The strain along [1-100] under uniaxial stress at which BaTiO3 (P6_3/mmc) reaches a desired minimum direct gap

At which strain along [1-100] under uniaxial stress does the minimum direct gap of BaTiO3 (P6_3/mmc) reach 3.240 eV, within 0.005 eV? Calculations with HSE06+D3(BJ)-ATM in the unnamed code answer this. The structures come from an earlier relaxation with PBE. Each candidate setting must come from this list: -2, -1, 0, +1 and +2 %.

The search opens at 0 % with a result of 3.264 eV. We are above the target but cannot yet tell which way to move, so the next run uses -2 % and returns 3.311 eV. Fitting a straight line to the last two runs, we expect the target at about +1.0 %. The run at +1 %, the nearest setting, returns 3.238 eV. This one is within the tolerance, and the search finishes.